Determination of the strain along [0001] under uniaxial stress at which WMoTe4 (P-3m1) attains a target transverse strain

Target: a transverse strain of -0.08 % (tolerance 0.02 %) for WMoTe4 (P-3m1), adjusted through the strain along [0001] under uniaxial stress. Method: rev-vdW-DF2, VASP. The computed settings are restricted to -2, -1, +1 and +2 %.

The search starts at +2 %, with a result of -0.13 %.
It is known that a crystal that is stretched in one direction usually shrinks across it. As the value so far is too low, the next run used +1 % and yielded -0.07 %.
With -0.07 % at +1 %, the target of -0.08 % is reached. The search took two runs.